Picking one of the crystals of space group I-4m2 by its formation energy

In this example we search among 11 crystals of space group I-4m2. The goal is a formation energy of -2.450 eV/atom, within 0.100 eV/atom. We run MACE-MPA-0 calculations in MACE, one candidate after another. For each candidate, the mean nearest-neighbour distance has been calculated before. These values are collected below.

```
candidate,mean nearest-neighbour distance (Å)
LaTaO4,2.05
Hf2Ti2CN,2.14
GaGeSbS4,2.51
MgZn4O5,2.00
Zn3SeS2,2.39
TaSi2SbO8,1.75
CaNiAuP2,2.52
ZrHfGe2O8,1.83
Sc2GeS4,2.57
HfVCoSi2,2.44
Ga3SbAs2,2.53
```

The mean nearest-neighbour distance is a good guide here. For crystals of space group I-4m2, earlier results show that a larger mean nearest-neighbour distance mostly means a higher formation energy. We choose candidates with this in mind. Our first choice is Sc2GeS4. For it we obtain -1.332 eV/atom. The target is lower than this. We move to a crystal with a smaller mean nearest-neighbour distance. That is Hf2Ti2CN, at 2.14 Å. The result is -0.951 eV/atom. With Hf2Ti2CN, we got further from the target. The rule of thumb did not work here. Other things besides the mean nearest-neighbour distance matter. The search goes on. Since the result lies above the target, a crystal with a smaller mean nearest-neighbour distance is taken next: TaSi2SbO8, at 1.75 Å, which gives -2.511 eV/atom. So this crystal matches the target of -2.450 eV/atom. We can stop the search now.